## Finding a crystal with a set elastic constant C11 among crystals of three elements

Candidates: 12 crystals of three elements. Wanted: an elastic constant C11 of 102.1 GPa, allowing 10.0 GPa. Each is calculated in turn with PET-OMat-S in UPET 0.3.1. The candidates and their volumes per atom, known from earlier runs:

```
candidate	structure	volume per atom (Å³)
CaGa2Si2	P4mm	24.231
Mg2SbCl	P3m1	27.947
AgAuI2	R3m	35.490
Al2CS	P3m1	15.702
AgGaS2	P-4m2	22.041
SiGe2Pb	P-4m2	27.156
ZrSn3S8	R-3m	24.348
AlCu2Ir	R3m	13.066
ZrSi6C7	I-4m2	11.274
LiAgPd2	Heusler	15.511
HfNb4C3	P6_3/mmc	13.921
CsRe2P2	I4/mmm	23.204
```

Earlier results for crystals of three elements show that those with a larger volume per atom mostly have a lower elastic constant C11. Used this to choose the next candidate.

The first crystal calculated is ZrSi6C7, giving 423.5 GPa. Result above target. Next candidate SiGe2Pb, whose volume per atom of 27.156 Å³ is larger. It gives 82.5 GPa. Going to a smaller volume per atom because the value is too low: ZrSn3S8, volume per atom 24.348 Å³, result 73.7 GPa. ZrSn3S8 breaks the rule of thumb, moving away from the target. So the volume per atom does not settle the matter by itself. Carrying on. Result below target. Next candidate CsRe2P2, whose volume per atom of 23.204 Å³ is smaller. It gives 62.0 GPa. Against the rule of thumb, CsRe2P2 ends up further from the target. Evidently the volume per atom alone does not decide it. Continuing the search. Going to a smaller volume per atom because the value is too low: AgGaS2, volume per atom 22.041 Å³, result 96.9 GPa. This is the crystal sought (target 102.1 GPa). Search stopped after five runs.